Finding the pressure that gives Bi2Te3 (tetradymite) the wanted band gap

The goal is a band gap of 0.55 eV for Bi2Te3 (tetradymite), within 0.01 eV. We vary the pressure and calculate each setting with r2SCAN+rVV10 in the unnamed plane-wave code. We can run the calculations only at 0, 0.3, 0.7 and 1.5 GPa.

The first run, at 0 GPa, gives 0.68 eV. We begin at the edge of the range and get a value that is too high. This leaves one direction open, so we continue with 0.7 GPa and obtain 0.60 eV. A straight line through the last two runs reaches the target at about 1.14 GPa. The nearest available setting is 1.5 GPa, which gives 0.55 eV. The result falls within the tolerance, and we stop after three runs.